Our goal is a crystal with a density of 7.926 g/cm³, allowing 0.400 g/cm³ either way. There are 13 crystals of space group Cmm2 to choose from, and each calculation, done with PET-OMat-S in UPET, covers one of them.

Each candidate's mean atomic mass is known in advance and listed here.

```
candidate     mean atomic mass (u)
Nb2WMo3                        110
Nb2RuWO8                        50
Li3NbTe2S2                      54
TaCuAg2Te2S2                    97
WMo                            140
ZrCo5RuGe6                      71
IrRu2MoO8                       52
TaCu3Te2S2                      86
SiGe7                           67
WSiGe2O8                        40
Si3Ge2SnC2                      47
Si5C3                           22
TaNbWMo3                       124
```

Among crystals of space group Cmm2, a higher mean atomic mass has mostly gone with a higher density in earlier results, which tells us where to look.

Starting with WSiGe2O8, we get 6.733 g/cm³. Being below the target, the result points to a higher mean atomic mass. For IrRu2MoO8 (mean atomic mass 52 u), the calculation gave 7.772 g/cm³. This crystal meets the target, and we have found it after two runs.